# Target minimum direct gap within a group of crystals of four elements

This entry searches 10 crystals of four elements for one with a minimum direct gap of 0.32 eV, within 0.06 eV. Candidates are calculated one by one with vdW-DF-C09 in SIESTA.

Earlier calculations give the formation energy of each candidate:

| candidate | formation energy (eV/atom) |
|---|---|
| ZrSnPb2O6 (P4mm) | -2.15 |
| ZrHf2Se5S (P3m1) | -1.47 |
| MgSc2SiO6 (P-6m2) | -3.22 |
| Ba2TiPbO6 (Fm-3m) | -2.75 |
| Na2TaNbO6 (R3) | -2.90 |
| BaZrAl2O6 (P4/mmm) | -3.24 |
| CoCuSeO (R3m) | -0.35 |
| Ba2SrHf3O9 (Cmmm) | -3.71 |
| NaLaTi2O6 (P4/mmm) | -3.37 |
| Mg2Zn2CdO5 (Imm2) | -2.00 |

For crystals of four elements, earlier results indicate that the minimum direct gap is mostly smaller where the formation energy is higher. The search uses this to decide which candidate to try.

First candidate: Na2TaNbO6, with 2.55 eV. Above the target. A higher formation energy is needed, so CoCuSeO comes next, with -0.35 eV/atom. Its result is 0.36 eV. This crystal meets the target. Done.